**The strain normal to the plane of LaNdO3 (P3m1) as a function of biaxial strain in the (0001) plane, and where it meets the target**

At what biaxial strain in the (0001) plane does the strain normal to the plane of LaNdO3 (P3m1) come to 2.04 %, within 0.20 %? Calculations with LDA in VASP 6.6.1 will settle this. It is worth stating the constraint explicitly: the only settings available for runs are -1.6, -0.8, +0.8 and +1.6 %.

A first run at -0.8 % yields 1.01 %.

The value so far is too low. Since a crystal that is stretched in a plane usually gets thinner across it, the next setting should lie on the side this indicates, and so we take -1.6 %, which gives 2.00 %.

This result is within the tolerance, so the search is finished.